Using GPAW with PBE, I searched for the thickness of a film with (100) faces at which the electron affinity of Cs2Se3 (Cmc2_1) comes to 3.267 eV, within 0.020 eV. For this check, the available settings are 4.1, 8.1, 12.2 and 16.2 Å, so the answer has to come from one of those.

First run at 12.2 Å: 3.507 eV. The value is above the target, but one run says nothing about the slope. A second run at 16.2 Å gives 3.521 eV. Moving away from the target means turning back. At 8.1 Å the result is 3.256 eV. Good enough. The search ends here, after three runs in total.